For Ba2ZnHgO4 (P2), the biaxial strain in the (100) plane is changed until the mean nearest-neighbour distance is 2.184 Å, within 0.002 Å. All runs are done with PBE in VASP 6.6.1. Only the values 0, +1.5, +3 and +4.5 % can be sampled in the calculations.

The search begins at 0 %, which gives 2.154 Å.

The last value was too low. It is known that stretching a crystal usually moves its atoms apart. This points to +3 % as the next setting. The run gave 2.174 Å.

From a straight line through the last two points, the target lies at about +4.5 %. The run at +4.5 % gives 2.184 Å.

The value is within the tolerance. No further runs are needed. The search took three runs.